Tuning the density of ZrHfS4 (C2/m) by biaxial strain in the (100) plane

The biaxial strain in the (100) plane is varied until the calculated density of ZrHfS4 (C2/m) comes within 0.01 g/cm³ of 5.05 g/cm³. All runs use PBE+D3(BJ) in VASP. Calculations can be carried out only at the following settings: -1, -0.5, 0, +0.5 and +1 %.

A first calculation at 0 % gives a value of 5.09 g/cm³. At this stage the result was too high. It is known that stretching a crystal usually lowers its density. Accordingly, the search moved to +0.5 %, where the calculated value was 5.05 g/cm³. The target of 5.05 g/cm³ is reached at +0.5 %, with a value of 5.05 g/cm³. This completes the search after two runs.